Finding the pressure that gives MgZnSe2 (R3m) a target change in volume per atom

The question here is at which pressure the change in volume per atom of MgZnSe2 (R3m) reaches -4.620 %, within 0.300 %, and we answer it with PBEsol+D3(BJ) calculations in GPAW 26.7.0. Runs are only possible at the following settings: 1.5, 3, 4.5 and 6 GPa.

A first run at 4.5 GPa comes out at -6.337 %.

This is too low, and a single run does not tell us which way to go, so a second run is made at 3 GPa. It gives -4.449 %.

This meets the tolerance, and the search is finished.